Searching crystals that contain tin for a wanted density

Out of 11 crystals that contain tin, we want the one with a density of 3.21 g/cm³, within 0.10 g/cm³. Calculations use LDA in the unnamed plane-wave code and treat one candidate at a time.

Below is the mean atomic mass of each candidate, known before the search starts.

| candidate | structure | mean atomic mass (u) |
|---|---|---|
| BaTi2SnO7 | Imma | 42 |
| Sn2CS2 | I4/mmm | 63 |
| Cu2SnS3 | Cc | 57 |
| SnSiO4 | P-6m2 | 35 |
| MgAl2SnO6 | R32 | 29 |
| SnSiO4 | Cmmm | 35 |
| Li8SnO6 | P6_3cm | 18 |
| Ca2HfSnO6 | C2/m | 47 |
| SnPbO3 | P4mm | 75 |
| Zn3SnO4 | C2/m | 47 |
| Si7Ge7SnC | R3m | 52 |

Earlier results for crystals that contain tin show that those with a higher mean atomic mass mostly have a higher density. We use this to decide which candidate to try next. We start with Sn2CS2 and obtain 6.04 g/cm³. The value exceeds the target. Next is SnSiO4 (Cmmm), with a lower mean atomic mass, namely 35 u. The calculation gives 6.03 g/cm³. The value exceeds the target, so Li8SnO6, with a lower mean atomic mass of 18 u, comes next and gives 3.20 g/cm³. That makes it the crystal we set out to find.